At which thickness of a film with (010) faces does WMoSi4 (Cmmm) reach a density of states near the Fermi level of 0.41 states/eV per atom, within 0.03 states/eV per atom? We settle this with AM05 calculations done in SIESTA 5.4.2. Before these calculations, the structures had already been relaxed with PBE. The calculations can be done at 3.9, 7.9, 11.8 and 15.7 Å and at no other settings.

The search begins at 3.9 Å, with a result of 1.11 states/eV per atom. The first run already used the setting at the end of the range, and its value came out too high. Only settings on one side remain, so the next run used 7.9 Å, which gave 0.50 states/eV per atom.

The direction was right, but the step was too short. At 15.7 Å, further along, the result is 0.33 states/eV per atom. We now know the target falls between 7.9 Å and 15.7 Å. The run at 11.8 Å, inside that range, gives 0.42 states/eV per atom. This lies close enough to the target value of 0.41 states/eV per atom, so no further runs are needed.